For HfO2 (P4_2/nmc), we look for the share of Hf replaced by Zr at which the lattice parameter a equals 3.594 Å within a tolerance of 0.001 Å. The answer is found by running WC calculations in SIESTA at several settings. Calculations in this data set can be run only at 0, 25, 50, 75 and 100 %, and no intermediate settings are available.

The initial run is made at 0 % and gives 3.565 Å. The search began at one end of the settings, where the result turned out too low. Only one direction was left open after that, and the following run, at 25 %, gave 3.572 Å. Moving in the same direction as before, since the previous step fell short, the next run at 50 % yields 3.580 Å. A straight line through the last two runs reaches the target at about 94 %. The nearest available setting is 100 %, and the run there gives 3.594 Å. This is within the tolerance of the target, so the search ended here after four runs.